Here we have 11 crystals of three elements, and we want the one whose band gap is 1.4 eV, give or take 0.1 eV. The band gap of each candidate gets calculated with PBE0@PBE in GPAW 26.7.0, one after the other. Just so it's clear where the structures come from, they had been relaxed with rVV10 beforehand, not with the method used for these values.

Each candidate comes with a known mean atomic mass:

| candidate | structure | mean atomic mass (u) |
|---|---|---|
| ZrSn3Se8 | P-3m1 | 89.93 |
| AlB3N4 | C2/m | 14.43 |
| Bi4Se3S3 | Pm | 116.90 |
| SnPb3O4 | I4mm | 100.54 |
| Ge2BrN | Pmn2_1 | 59.79 |
| W3MoSe8 | P-6m2 | 106.60 |
| WMoTe4 | C2/m | 131.70 |
| Ge7SnTe8 | Cm | 102.99 |
| WMo3O12 | Pm | 41.48 |
| GeSnF4 | P2_1 | 44.56 |
| W2Te3Se | P-6m2 | 138.24 |

Going by earlier results for crystals of three elements, those whose mean atomic mass is higher mostly have a band gap that is smaller. That steers the next pick.

First up is GeSnF4, at 5.4 eV.

The result exceeds the target, and the search turns to a higher mean atomic mass. The choice is W2Te3Se, at 138.24 u, which yields 1.4 eV.

That matches 1.4 eV, so the search ends here after two runs.